Question: what pressure gives Al4Ni3Pt (R3) a mean nearest-neighbour distance of 2.3976 Å, within 0.0010 Å? Runs at several settings with PBEsol in VASP answer it. Only the following settings can be run: 0, 1.5, 3 and 6 GPa.

At 0 GPa the result is 2.4229 Å. Current value: too high. Because pressure usually brings the atoms closer together, the search moves toward 1.5 GPa. Result: 2.4164 Å. Drawing a straight line through the last two points puts the target near 5.8 GPa. We run at 6 GPa, the closest setting, and get 2.3982 Å. The result falls within the tolerance. No further runs are needed.